Among 10 crystals with the zinc-blende structure, we look for one with a Debye temperature of 241.1 K within 10.0 K. PET-MAD-S 1.6 calculations in UPET 0.3.1 handle one candidate after the other. The following table lists the mean nearest-neighbour distance for each candidate, taken from earlier calculations.

```
candidate	mean nearest-neighbour distance (Å)
ScN	2.1078
BN	1.5610
AlSb	2.6776
MgS	2.4521
GeSn	2.6631
SiGe	2.4048
CdO	2.1929
InSb	2.8322
CdS	2.5447
CdSe	2.6565
```

Among crystals with the zinc-blende structure, a larger mean nearest-neighbour distance mostly goes with a lower Debye temperature, according to earlier results. The search uses this to pick candidates.

First, we calculate BN and obtain 1853.0 K. Too high, so we choose InSb, whose mean nearest-neighbour distance is larger at 2.8322 Å. Its result is 198.2 K. A straight line through the last two results puts the target at a mean nearest-neighbour distance of about 2.7992 Å. Among the remaining candidates, AlSb comes nearest (2.6776 Å), and it gives 269.7 K. After three runs, the search stops with no crystal found. The results and the search rule place the mean nearest-neighbour distance of the wanted crystal between 2.6776 Å and 2.8322 Å. No untried candidate lies in this interval. The nearest value comes from AlSb, with 269.7 K.